Screening crystals of two elements by Debye temperature

Which of 11 crystals of two elements has a Debye temperature of 382.9 K, within 10.0 K? We calculate the Debye temperature with PET-OMat-S in UPET, one candidate at a time.

From earlier calculations, the candidates have the following mean nearest-neighbour distances:

```
candidate            mean nearest-neighbour distance (Å)
Li2In (Cmcm)                                        2.82
PtAs2 (Pa-3)                                        2.48
AgMo3 (P4/mmm)                                      2.72
MgH2 (rutile)                                       1.94
VAg8 (I4/mmm)                                       2.90
InPt (CsCl type)                                    2.87
TaRe2 (I4/mmm)                                      2.74
VRh3 (Cu3Au type)                                   2.69
PdIr4 (C2/m)                                        2.70
TiZn2 (cubic Laves)                                 2.67
Na9Ga4 (Cmcm)                                       2.97
```

Among crystals of two elements, earlier results show that a larger mean nearest-neighbour distance mostly goes with a lower Debye temperature. This guides the choice. The candidate TaRe2 goes first and gives 348.9 K. Since the value is too low, we choose VRh3, whose mean nearest-neighbour distance is smaller at 2.69 Å. Its result is 515.0 K. Since the value is too high, we choose AgMo3, whose mean nearest-neighbour distance is larger at 2.72 Å. Its result is 308.1 K. The result stays under the target. The next candidate, PdIr4, has a smaller mean nearest-neighbour distance (2.70 Å) and gives 382.1 K. This crystal is the one the search looks for, and the search ends after four runs.